## Searching crystals that contain titanium for a target minimum direct gap

For 12 crystals that contain titanium, a minimum direct gap of 4.379 eV is sought, within 0.100 eV. One candidate at a time is calculated, using RPBE in GPAW. The crystal structures were relaxed beforehand with PBE. This is a different method. For each candidate, the mean atomic mass is known in advance. The values are as follows.

<table>
<tr><th>candidate</th><th>mean atomic mass (u)</th></tr>
<tr><td>ZrHf2TiO8 (P-42m)</td><td>52.01</td></tr>
<tr><td>LaTiAsO6 (P312)</td><td>39.74</td></tr>
<tr><td>HfTi3O8 (P3m1)</td><td>37.51</td></tr>
<tr><td>LaTiTaO6 (P312)</td><td>51.52</td></tr>
<tr><td>Ba2TiSnO6 (Fm-3m)</td><td>53.72</td></tr>
<tr><td>BaSrZrTiO6 (Pmmm)</td><td>46.00</td></tr>
<tr><td>ZrTiGe2O8 (P-42m)</td><td>34.36</td></tr>
<tr><td>HfTi3O8 (Cm)</td><td>37.51</td></tr>
<tr><td>Zr2HfTiS8 (C2/m)</td><td>55.44</td></tr>
<tr><td>TiSi3O8 (P3)</td><td>21.68</td></tr>
<tr><td>Ti3SnO8 (P3m1)</td><td>32.53</td></tr>
<tr><td>TiSi2O6 (C222)</td><td>22.23</td></tr>
</table>

Earlier results for crystals that contain titanium show that those with a higher mean atomic mass mostly have a smaller minimum direct gap. This is used to guide the choice. A first calculation is made for ZrHf2TiO8. It gives 3.426 eV. The result is too low. A lower mean atomic mass is therefore sought. LaTiAsO6 is chosen (39.74 u), and it gives 2.720 eV. For LaTiAsO6, the value moved the wrong way. The mean atomic mass is therefore not the only factor. The search goes on. To raise the value, TiSi2O6 is calculated (mean atomic mass 22.23 u, lower): 4.021 eV. Too low a value is found. Next comes TiSi3O8, whose mean atomic mass is lower, at 21.68 u. The result is 4.342 eV. The crystal sought has therefore been found.